MN15 calculations in VASP are used to find the strain along [110] under uniaxial stress at which the transverse strain of BeO (P4_2/mnm) equals −0.374 % to within 0.040 %. Runs are available at -2, -1, +1 and +2 % and at no other settings.

The first run, at +1 %, gives −0.188 %. The value obtained so far is too high. Since a crystal that is stretched in one direction usually shrinks across it, the next run uses +2 %, which gives −0.372 %. This is within the tolerance, so the search is complete.